The target is a surface energy of 1.12 J/m², within 0.02 J/m². There are 11 films that contain cadmium to choose from. Candidates are calculated one by one, using PET-MAD-S 1.6+D3(BJ) in UPET.

The table below shows the mean nearest-neighbour distance for each candidate. These values come from earlier calculations.

| candidate | crystal structure | film | mean nearest-neighbour distance (Å) |
|---|---|---|---|
| Cd5HgS6(010) | Cm | 18.9 Å | 2.5026 |
| CdSe(11-20) | wurtzite | 6.5 Å | 2.5907 |
| Cd2HgTe2Se(010) | Imm2 | 9.2 Å | 2.7011 |
| Mg2CdO3(100) | C2/m | 6.6 Å | 2.1144 |
| ZnCdSb3I(010) | Cc | 15.0 Å | 2.7316 |
| ScInCdO4(11-20) | R3m | 3.4 Å | 2.0428 |
| Zn2Cd3Se2S3(11-20) | R3m | 4.0 Å | 2.3698 |
| Zn3Cd2S5(11-20) | R3m | 5.9 Å | 2.3163 |
| Cd3Hg2SeS4(100) | I-4m2 | 6.3 Å | 2.5052 |
| CdS(110) | zinc blende | 12.6 Å | 2.4874 |
| ZnCd4Te4Se(100) | I-4m2 | 6.7 Å | 2.6843 |

The choice is guided by earlier results. In films that contain cadmium, the mean nearest-neighbour distance and the surface energy mostly move in opposite directions. A larger mean nearest-neighbour distance points to a lower surface energy.

The first calculation is for ZnCdSb3I(010). It gives a surface energy of 0.72 J/m².

Too low. The next candidate needs a smaller mean nearest-neighbour distance. That is Zn3Cd2S5(11-20), at 2.3163 Å. Its result is 0.61 J/m².

This step went the wrong way. Zn3Cd2S5(11-20) was chosen for its mean nearest-neighbour distance, but the result moved away. The mean nearest-neighbour distance alone does not decide. The search continues. Since the value is too low, a crystal with a smaller mean nearest-neighbour distance comes next. That is ScInCdO4(11-20), at 2.0428 Å, and it yields 1.11 J/m².

The search ends here. This crystal is the one sought.